For Zr2HfTiO8 (Pm), the biaxial strain in the (001) plane is sought at which the effective hole mass equals 2.517 mₑ to within 0.030 mₑ. The runs use PBEsol in VASP 6.6.1. Calculations can be done at -1.5, 0, +1.5 and +3 % and at no other setting.

The first value, obtained at 0 %, is 2.801 mₑ. With the value too high and the direction unknown after one run, the next run is at +1.5 %. It yields 2.622 mₑ. By a linear estimate from the last two runs, the target lies at about +2.4 %. The next run is at +3 %, the nearest available setting, and gives 2.507 mₑ. With this value the target of 2.517 mₑ is met, and no further run is needed.